The task is to find, among 11 crystals of two elements, one whose Sommerfeld coefficient is 16.597 mJ/(K²·mol of atoms) within 0.600 mJ/(K²·mol of atoms). Candidates are calculated one by one with PBEsol+DMFT, using w2dynamics. Relaxation of the crystal structures had been carried out with PBEsol before the present calculations. The calculations assume a paramagnet at 600 K.

As a starting point, the quasiparticle mass enhancement of each candidate is taken from earlier calculations and shown in the table.

```
candidate,structure,mass enhancement
MoAs,NiAs type,1.140
VPt2,Immm,1.262
CoNi7,Fm-3m,2.526
Nb2C,CdI2 type,1.075
VC,Cmcm,1.169
Co3Pd2,P-3m1,2.445
InNi3,P6_3/mmc,1.840
TiCu,Pmma,1.280
V8Cr,I4/mmm,1.300
CoPb,P6/mmm,1.540
CrNi5,Cmmm,2.190
```

Earlier results for crystals of two elements show that those with a larger quasiparticle mass enhancement mostly have a larger Sommerfeld coefficient. This trend guides the choice of candidates. We begin with MoAs, which gives 1.511 mJ/(K²·mol of atoms). Since the value falls short of the target, the search moves to CrNi5, whose quasiparticle mass enhancement of 2.190 is larger. Its result is 7.417 mJ/(K²·mol of atoms). Being too low, the value points to a larger quasiparticle mass enhancement. Accordingly, CoNi7 (2.526) is calculated next, giving 22.263 mJ/(K²·mol of atoms). According to a straight line through the two most recent results, the target corresponds to a quasiparticle mass enhancement of about 2.398. Of the crystals not yet calculated, Co3Pd2, with 2.445, lies nearest, and it gives 16.255 mJ/(K²·mol of atoms). With this result inside the tolerance, the search among the crystals stops here.